Share of Sn replaced by C required for a target density in Si3Sn (P3m1)

For Si3Sn (P3m1), the share of Sn replaced by C is varied until the density is within 0.02 g/cm³ of 3.52 g/cm³. The runs use PET-OMat-S in UPET. Only the following settings can be computed: 0, 25, 50, 75 and 100 %.

Starting at 100 %, the result is 2.71 g/cm³. Starting from an extreme setting gave a value that is too low. That leaves settings on one side only, and the next run, with 75 %, gives 2.99 g/cm³.

The linear estimate from the last two runs is about 28 %. The closest setting that can be run is 25 %, and it gives 3.46 g/cm³. Since the last step fell short of the target, the next setting is 0 %. The result is 3.52 g/cm³. This is within the tolerance, and the search ends here.